The question is which of 12 crystals that contain strontium has a maximum zone-centre phonon frequency without LO shift of 789.0 cm⁻¹, within 20.0 cm⁻¹. I calculate the maximum zone-centre phonon frequency without LO shift for one candidate at a time with PBEsol in the unnamed plane-wave code. From earlier calculations I already have the mean nearest-neighbour distance for every candidate:

| candidate | structure | mean nearest-neighbour distance (Å) |
|---|---|---|
| SrHf2PbO6 | Imm2 | 2.1668 |
| Sr2MnGeO6 | P-3m1 | 2.0620 |
| Sr2AlO4 | I4/mmm | 2.0755 |
| Sr2ScBiO6 | C2/c | 2.1785 |
| Sr3ZrSn2O9 | Pmm2 | 2.1838 |
| SrCuAuGe2 | I-4m2 | 2.6917 |
| Sr2CaMgCu4As4 | C2/m | 2.6060 |
| BaSrHfPbO6 | Pmm2 | 2.2135 |
| SrCaMg4Sb4 | P2/m | 2.9289 |
| SrZnTeO | Cmcm | 2.1562 |
| SrCuGe3 | I4mm | 2.6097 |
| SrMg2AlIn | I4mm | 2.9159 |

Guide for the search: among crystals that contain strontium, earlier results show that a larger mean nearest-neighbour distance mostly comes with a lower maximum zone-centre phonon frequency without LO shift. Run 1: SrMg2AlIn, with a maximum zone-centre phonon frequency without LO shift of 274.5 cm⁻¹. Too low. The next candidate has a smaller mean nearest-neighbour distance: Sr3ZrSn2O9 (2.1838 Å). The result is 779.9 cm⁻¹. This is the crystal sought. The search is complete.